## Finding the thickness of a film with (110) faces at which InAs (zinc blende) reaches a set minimum direct gap

Sought is the thickness of a film with (110) faces that brings the minimum direct gap of InAs (zinc blende) to 1.494 eV, to within 0.004 eV, as calculated with HSE06+D3(BJ) in VASP 6.6.1. The crystal structures were relaxed beforehand with another method, r2SCAN. Only the following settings are available: 6.4, 8.6, 10.7 and 12.9 Å.

At 6.4 Å, the first run gives 1.503 eV. At the outermost setting the value was already too high. The remaining settings therefore all lie on one side, and 8.6 Å comes next, giving 1.493 eV. That result is close enough to the target of 1.494 eV, and the search stops after two runs.